For MoB2 (P6_3/mmc), we look for the biaxial strain in the (11-20) plane at which the mean nearest-neighbour distance comes to 1.970 Å within 0.002 Å. All runs use PBEsol and are done in VASP. Runs can be done at 0, +1.5, +3 and +4.5 %, but not at any setting in between or beyond.

At 0 %, the first result is 1.944 Å.

So far the value is too low. Since stretching a crystal usually moves its atoms apart, the next setting to try is +3 %, which gives 1.970 Å. This lies within the tolerance, and we stop here after two runs.